**Effective electron mass of MgMoPb2O6 (I4/m) versus biaxial strain in the (001) plane: search for a target value**

The aim is to find the biaxial strain in the (001) plane at which the effective electron mass of MgMoPb2O6 (I4/m) reaches 1.112 mₑ, within 0.005 mₑ. Calculations with PBE in VASP 6.6.1 are used. The available settings are limited to -3, -2, -1 and 0 %.

The first run, at 0 %, gives 1.014 mₑ. With the value of the first run too low at the extreme setting, the search can proceed in one direction only. It continues with -1 %, giving 1.021 mₑ. The direction was right, the step too short. A run further on, at -2 %, gives 1.073 mₑ. By linear estimate from the last two runs, the target lies at about -2.8 %. The run at -3 %, the nearest setting available, gives 1.109 mₑ. The result is within tolerance, which ends the search after four runs.